## Screening crystals of three elements for a target minimum direct gap

This section searches 12 crystals of three elements for one with a minimum direct gap of 1.029 eV, within 0.050 eV, calculating one candidate at a time with TPSS in VASP. With PBE, the crystal structures had been relaxed prior to the calculations reported here.

For each candidate, the table gives the known mean atomic mass.

```
candidate  structure  mean atomic mass (u)
ZrWO5           Pmm2                 50.72
Ge2TeS            Cm                 76.23
AlInAs2        P-4m2                 72.91
B5Sb3As2         R3m                 56.92
GaIn3O6           R3                 51.02
SnSiO4          P2_1                 35.13
ZrSiC2           R3m                 35.83
TiSiC2        P6_3mc                 24.99
W3MoO12           P4                 52.47
TaBiO4          Cmmm                 75.65
Zn2TeSe          R3m                 84.33
W2MoO9          Cmmm                 50.64
```

Among crystals of three elements, a higher mean atomic mass has mostly gone with a smaller minimum direct gap in earlier results, and the search uses this as a guide.

For W3MoO12, the first candidate, the result is 0.416 eV. For ZrSiC2, chosen for its lower mean atomic mass of 35.83 u after a result that was too low, the calculation gives 1.032 eV. Since the result falls within the tolerance of the target, this crystal is the answer and the search ends.